## Locating the strain along [1-100] under uniaxial stress at which ScGaIn2O6 (R3) reaches a set band gap

We search for the strain along [1-100] under uniaxial stress that brings the band gap of ScGaIn2O6 (R3) to 3.126 eV, allowing 0.003 eV, using r2SCAN in VASP 6.6.1. All crystals entered the calculations in structures previously relaxed with PBEsol. Runs are possible only at -2, -1, 0, +1 and +2 %, so the answer is limited to these settings.

At +2 %, the first result is 3.017 eV. Run one was made at the edge of the available settings. Its value was too low, which leaves settings on one side only. Setting +1 % comes next and gives 3.059 eV.

A straight line through the last two runs reaches the target at about −0.6 %. The nearest available setting is −1 %, which gives 3.117 eV. Right direction, not far enough: we move on to −2 % and obtain 3.124 eV. With this, the target is met and the search is complete.